**Matching a target entropy at 298 K within a set of crystals of three elements**

Target: an entropy at 298 K of 14.1 J/(K·mol of atoms), within 1.0 J/(K·mol of atoms), among 14 crystals of three elements. Candidates are calculated one at a time with PET-OMAD-S in UPET. Mean nearest-neighbour distance from earlier calculations, by candidate:

```json
[
  {"candidate": "ZrCO4", "structure": "I4_1/amd", "mean nearest-neighbour distance (Å)": 1.524},
  {"candidate": "Y4CuIr3", "structure": "Im-3m", "mean nearest-neighbour distance (Å)": 2.937},
  {"candidate": "Hf2VB6", "structure": "R-3m", "mean nearest-neighbour distance (Å)": 1.979},
  {"candidate": "Al2CuRh", "structure": "Heusler", "mean nearest-neighbour distance (Å)": 2.567},
  {"candidate": "Al3GaSb4", "structure": "P-4m2", "mean nearest-neighbour distance (Å)": 2.659},
  {"candidate": "ScAuSi", "structure": "half-Heusler", "mean nearest-neighbour distance (Å)": 2.650},
  {"candidate": "Zn3Te2S", "structure": "I-4m2", "mean nearest-neighbour distance (Å)": 2.497},
  {"candidate": "Sc3ZrN4", "structure": "Pm-3m", "mean nearest-neighbour distance (Å)": 2.242},
  {"candidate": "Sc4Cu3Ru", "structure": "Im-3m", "mean nearest-neighbour distance (Å)": 2.767},
  {"candidate": "CoAsS", "structure": "P2_13", "mean nearest-neighbour distance (Å)": 2.266},
  {"candidate": "Zr4CN3", "structure": "Pm-3m", "mean nearest-neighbour distance (Å)": 2.290},
  {"candidate": "Ti3InN4", "structure": "Pm-3m", "mean nearest-neighbour distance (Å)": 2.168},
  {"candidate": "TiNiSb", "structure": "half-Heusler", "mean nearest-neighbour distance (Å)": 2.542},
  {"candidate": "B3Sb2As", "structure": "Imm2", "mean nearest-neighbour distance (Å)": 2.136}
]
```

Guide for the choice: in earlier results on crystals of three elements, those with a larger mean nearest-neighbour distance mostly had a higher entropy at 298 K.

The first candidate is CoAsS, with an entropy at 298 K of 22.3 J/(K·mol of atoms). Too high. Next is Hf2VB6, with the smaller mean nearest-neighbour distance of 1.979 Å, giving 13.6 J/(K·mol of atoms). This crystal matches the target of 14.1 J/(K·mol of atoms). The search ends after two runs.